Which of 10 crystals of space group R-3m that contain cobalt gives a density of states near the Fermi level of 0.480 states/eV per atom? We accept results within 0.040 states/eV per atom. Calculations use r2SCAN in VASP, one candidate at a time. We already have mean nearest-neighbour distances for all candidates from earlier calculations. They are listed below.

```
candidate,mean nearest-neighbour distance (Å)
CrAl2FeCo4,2.4390
CoRuSi4,2.3040
CoNiGe4,2.4192
CoCu4,2.5080
CoNi3,2.4557
CoPtO2,1.9241
CoNiSi4,2.2898
TiTaAl3Co3,2.6342
Co2Ni2Pd,2.4761
TiAl3Co3W,2.6153
```

The choice is guided by earlier results for crystals of space group R-3m that contain cobalt. They show that a larger mean nearest-neighbour distance mostly comes with a higher density of states near the Fermi level.

1. The first candidate is CoNi3. Its density of states near the Fermi level comes out as 1.073 states/eV per atom.
2. Too high. We move to a smaller mean nearest-neighbour distance and try CoPtO2 (1.9241 Å). The result is 0.131 states/eV per atom.
3. Below target. The next choice is CoNiSi4, with a larger mean nearest-neighbour distance of 2.2898 Å. Its result is 0.169 states/eV per atom.
4. Since the value is too low, we look for a larger mean nearest-neighbour distance. CoNiGe4 has 2.4192 Å. It gives 0.287 states/eV per atom.
5. This is too low. So we pick a crystal with a larger mean nearest-neighbour distance: CrAl2FeCo4, at 2.4390 Å. It gives 0.490 states/eV per atom.

The result is close enough to the target. So this crystal is the one we wanted.